Looking through crystals of space group P6_3/mmc for a set value of density

We are looking for a crystal with a density of 7.0 g/cm³, give or take 0.2 g/cm³, among 14 crystals of space group P6_3/mmc. Each candidate is calculated in turn with PBE, using VASP. Known values of mean atomic mass for all candidates:

```
candidate  mean atomic mass (u)
SrAuAs                   119.84
TaGe                     126.79
SrCuP                     60.71
Au2Sn                    170.88
AlWN2                     59.71
ZrMoN2                    53.80
SrHgBi                   165.73
SrIn2As2                  93.42
BeCuAs                    49.16
NaCl                      29.22
BaSnO3                    60.81
ScHf3                    145.11
Mn3Ga                     58.63
NiAs                      66.81
```

As a guide: in earlier results for crystals of space group P6_3/mmc, a higher mean atomic mass usually came with a higher density.

The calculation for NaCl, the first candidate, gives 1.7 g/cm³.

Too low. Moving to a higher mean atomic mass, we try SrAuAs (119.84 u), which gives 7.8 g/cm³.

On a straight line through the last two results, the target would lie at a mean atomic mass of roughly 107.96 u. Among the remaining candidates SrIn2As2 comes closest, with 93.42 u. It gives 5.3 g/cm³.

Stopping here. The target was 7.0 g/cm³, and the results together with the guiding rule put the mean atomic mass between 93.42 u and 119.84 u. No candidate still to be tried falls within that window. The nearest we got was SrAuAs's value of 7.8 g/cm³.